PBEsol calculations in SIESTA locate the share of V replaced by Nb that gives HfV3O8 (Pmmm) a volume per atom of 11.9 Å³, within 0.1 Å³. The available runs cover 0, 33.3, 66.7 and 100 % and no settings in between.

A first calculation at 66.7 % returns 11.5 Å³. The value falls short of the target. A single run gives no direction, so we try 0 % next and get 10.4 Å³. The straight line through the two latest runs hits the target at about 91 %. We take 100 %, the nearest setting, and obtain 11.9 Å³. That meets the target of 11.9 Å³ within the tolerance, and the search stops.